# Finding the strain along [001] under uniaxial stress that gives Ni3PtSi4 (Pm) its target density

For Ni3PtSi4 (Pm), we are looking for the strain along [001] under uniaxial stress that gives a density of 7.82 g/cm³ within 0.01 g/cm³. Each run is an r2SCAN calculation in the unnamed code. Only -2.4, -1.2, 0, +1.2 and +2.4 % are open to us as settings for the runs.

Starting from 0 %, we get 7.89 g/cm³.

Our current value is too high, and stretching a crystal usually lowers its density. That tells us which side to search, so the next setting was +2.4 %, giving 7.82 g/cm³.

This is close enough to the target of 7.82 g/cm³, and we stop after two runs.